Which of 13 crystals of four elements has a formation energy of -0.804 eV/atom, within 0.030 eV/atom? The formation energy is calculated with SOGGA in VASP, one candidate at a time.

For each candidate, the mean nearest-neighbour distance is known from earlier calculations:

```
candidate           mean nearest-neighbour distance (Å)
Zr6AlSnC2 (Fm-3m)                                 2.432
Cu2HgSnS4 (I-42m)                                 2.325
MgZn2SeS2 (I-4m2)                                 2.366
Mg2GaAgSe4 (I-42m)                                2.471
Al3GaIn2N6 (P3m1)                                 1.933
Zn3CdSeS3 (R3m)                                   2.363
HfTiCN (P4mm)                                     2.174
Ta2Nb2CN (P3m1)                                   2.160
Al3GaIn2Sb6 (P3m1)                                2.683
CaCu2GeSe4 (I-42m)                                2.440
Al3GaIn2P6 (P3m1)                                 2.386
Al3GaIn2As6 (P3m1)                                2.479
ZnHg2PbTe4 (R3m)                                  2.779
```

The candidates are crystals of four elements. Earlier results for crystals of four elements indicate that a larger mean nearest-neighbour distance mostly comes with a higher formation energy, and this guides which candidate is tried. The search begins with Zn3CdSeS3, whose formation energy comes out at -0.673 eV/atom. Too high: the search moves to a smaller mean nearest-neighbour distance, choosing Cu2HgSnS4 (2.325 Å). The result is -0.318 eV/atom. The result for Cu2HgSnS4 moved away from the target, against the rule of thumb, so the mean nearest-neighbour distance is not all that counts. The search continues. The next candidate, Ta2Nb2CN, has a smaller mean nearest-neighbour distance of 2.160 Å and gives -0.811 eV/atom. This crystal is the one sought, and the search ends after three runs.